It is to be determined which of 14 crystals of space group Imm2 reaches a Fermi velocity of 3.361 ×10⁵ m/s, with a tolerance of 0.100 ×10⁵ m/s. The calculations are run one candidate at a time in FLEUR, with PBE. All structures had been relaxed beforehand, with PBEsol. The mean atomic mass is already known for each candidate and is listed below.

| candidate | mean atomic mass (u) |
|---|---|
| WMoC2 | 76.0 |
| CoNiRu | 72.9 |
| VNiAg | 72.5 |
| NbMoN2 | 54.2 |
| HfVN2 | 64.4 |
| TaWC2 | 97.2 |
| TaMoC2 | 75.2 |
| FeCoNi | 57.8 |
| VNiAu | 102.2 |
| WMoN2 | 77.0 |
| TiNiPt | 100.5 |
| Co2CuRu | 70.6 |
| NiPtMo | 116.6 |
| NbWMo2 | 117.2 |

Among crystals of space group Imm2, a higher mean atomic mass has mostly been found together with a higher Fermi velocity in earlier results. The choice of the next candidate was guided by this.

1. VNiAg is calculated first, and its Fermi velocity comes out as 3.089 ×10⁵ m/s.
2. With the result below the target, WMoC2 is calculated next, as its mean atomic mass of 76.0 u is higher. This yields 5.446 ×10⁵ m/s.
3. The value lies above the target, and a candidate with a lower mean atomic mass is taken: CoNiRu (72.9 u), which gives 2.531 ×10⁵ m/s.
4. Since the value is too low, a higher mean atomic mass is looked for. TaMoC2 (75.2 u) is chosen and gives 3.328 ×10⁵ m/s.

The search is complete at this point. The crystal sought is this one, found after four runs.